This search looks for the strain along [0001] under uniaxial stress giving PdTe (NiAs type) a product of resistivity and mean free path of 9.276 ×10⁻¹⁶ Ω m², with a tolerance of 0.003 ×10⁻¹⁶ Ω m². Each run is a PBEsol calculation in the unnamed code. Only -3.6, -2.4, -1.2 and 0 % are on offer as run settings.

First run at 0 %: 9.379 ×10⁻¹⁶ Ω m². Value too high on the first run, at the limit of the range. With only one side left to try, -2.4 % is the obvious next step. It returns 9.276 ×10⁻¹⁶ Ω m². That is within the tolerance of the target, so the search stops here after two runs.